Calculations in UPET 0.3.1 with PET-MAD-S 1.6 are used here. They should find the share of Ga replaced by Al at which GaAs (wurtzite) reaches a density of 4.5 g/cm³, within 0.1 g/cm³. For this search, the available settings are 0, 16.7, 50, 83.3 and 100 %. Values in between cannot be calculated.

We start at 16.7 %. The result is 5.0 g/cm³.

That is too high. One run does not show which way to go. So a second run follows at 0 %. It gives 5.3 g/cm³.

A straight line through the last two runs reaches the target near 45 %. The closest available setting is 50 %. It gives 4.5 g/cm³.

That is close enough to 4.5 g/cm³. The search stops after three runs.